**Screening of crystals that contain hydrogen for density**

Calculations with rVV10 in the unnamed plane-wave code are used to search 13 crystals that contain hydrogen for a density of 1.856 g/cm³, within 0.100 g/cm³. One candidate is calculated at a time.

Each candidate is listed below together with its known mean atomic mass.

```
candidate,structure,mean atomic mass (u)
H5C5N3O,P-1,9
CoAuH4O4,P-1,32
CaAlSiH,P3m1,24
H4C9N2O,C2/m,10
HgH4C3I2N,P-1,46
H2SeC6S2Cl2,P-1,22
SnH9C3Cl,P2_1/m,14
TeH2C10O2F4,P-1,19
PbH9C3I,P2_1/m,27
PtH12C12N2Cl4,P-1,17
H6C12S4N2Cl2O,P-1,15
CdH14C14N2Cl2O,P-1,12
SiH9C3Cl,P2_1/m,8
```

Within crystals that contain hydrogen, earlier results show a higher density for most of those with a higher mean atomic mass. This serves as a guide in choosing among the candidates. A first calculation, for SnH9C3Cl, gives 2.069 g/cm³. Since the result exceeds the target, the next candidate should have a lower mean atomic mass. This is CdH14C14N2Cl2O (12 u), which gives 1.829 g/cm³. CdH14C14N2Cl2O meets the target with 1.829 g/cm³, after two runs.